Target density of Al2O3 (R3m) reached through the biaxial strain in the (0001) plane

Calculations with LDA in GPAW are used to find the biaxial strain in the (0001) plane at which Al2O3 (R3m) has a density of 3.71 g/cm³, to within 0.01 g/cm³. Calculations are available for -0.75, 0, +0.75 and +1.5 % only.

At 0 %, the first run yields 3.79 g/cm³. It is known that stretching a crystal usually lowers its density. As the current value is too high, +1.5 % is run next and gives 3.71 g/cm³. The target is thus met within the tolerance after two runs.